The question is which of 13 crystals of two elements has a Young's modulus of 219.7 GPa, within 9.0 GPa. The Young's modulus was calculated for one candidate at a time, with WC in Quantum ESPRESSO. Earlier calculations provide the mean nearest-neighbour distance for every candidate, as shown in the following table.

| candidate | structure | mean nearest-neighbour distance (Å) |
|---|---|---|
| MgSc | CsCl type | 3.0937 |
| HgTe | zinc blende | 2.8311 |
| InN | rock salt | 2.3247 |
| YP | rock salt | 2.8020 |
| TiN | rock salt | 2.1062 |
| ZnSe | zinc blende | 2.4391 |
| IrSi2 | fluorite | 2.4639 |
| TiPd3 | Cu3Au type | 2.7417 |
| LaS | rock salt | 2.9064 |
| CsCl | rock salt | 3.4572 |
| InAs | rock salt | 2.8296 |
| KCl | rock salt | 3.1331 |
| TiN | zinc blende | 1.9735 |

The choice of the next candidate is guided by earlier results for crystals of two elements, in which a larger mean nearest-neighbour distance mostly coincided with a lower Young's modulus.

1. For the first candidate, ZnSe, the Young's modulus comes out as 75.0 GPa.
2. Since the result is below the target, I chose a crystal with a smaller mean nearest-neighbour distance, namely TiN (zinc blende) (1.9735 Å), which gave 225.7 GPa.

This crystal is accordingly the one that was being looked for, and no further candidates need to be examined.